Which of these 13 films that contain silicon has a work function of 3.69 eV, within 0.03 eV? We calculate the work function for one candidate at a time, using PBEsol in the unnamed plane-wave code.

Earlier calculations give us the mean nearest-neighbour distance of every candidate, listed here:

```
candidate         crystal structure                    film  mean nearest-neighbour distance (Å)
PdSi(010)                      Pnma                   3.5 Å                                 2.33
Pt2Si(10-10)                  P-62m                  16.9 Å                                 2.41
Co2Pd4Si3(010)                 Amm2                  20.6 Å                                 2.33
HfTiSi4(001)                   C2/m                   6.4 Å                                 2.47
MnFePdSi(110)                 F-43m                   4.1 Å                                 2.40
WMoSi2C4(11-20)                P3m1                   6.2 Å                                 1.87
Ta2NbSi2Ge4(001)               C222                  13.4 Å                                 2.61
Si5Ge4C(11-20)                  R3m                   7.5 Å                                 2.23
TiSi(010)                      Cmmm                  12.3 Å                                 2.62
Hf2SiGe3(100)                     –  8 Å, Si at the surface                                 2.60
CoIrSiGe(001)                  P2_1                  14.1 Å                                 2.35
TiReSi(10-10)                 P-62m                   7.8 Å                                 2.48
VNi4Si2Ge(100)                    –   9 Å, V at the surface                                 2.32
```

For films that contain silicon, a larger mean nearest-neighbour distance mostly goes with a smaller work function, as earlier results show. That helps us decide which candidate to try.

The first candidate is Co2Pd4Si3(010), which gives 4.87 eV.

Too high. So we look for a larger mean nearest-neighbour distance and choose TiSi(010), at 2.62 Å. Its result is 3.67 eV.

So this is the crystal we were looking for, and the search stops here after two runs.